Question: which of the 9 crystals of the CsCl type reaches a maximum zone-centre phonon frequency without LO shift of 125.7 cm⁻¹, within 6.0 cm⁻¹? It is answered by calculating one candidate at a time with PBEsol in VASP. For each candidate, earlier calculations provide the bulk modulus:

```
candidate  bulk modulus (GPa)
NiSi                      193
ZrCu                      129
InPd                      137
RbBr                       17
GdIn                       59
RuSi                      279
CdAu                      117
GaIr                      245
TlCl                       30
```

Among crystals of the CsCl type, a higher bulk modulus has mostly gone with a higher maximum zone-centre phonon frequency without LO shift in earlier results, so the search uses this as a guide. Starting with RuSi, the result is 240.2 cm⁻¹. To bring the value down, CdAu is taken next, since its bulk modulus is lower (117 GPa). The result is 123.9 cm⁻¹. The search therefore ends here, after two runs, with the crystal that reaches 125.7 cm⁻¹.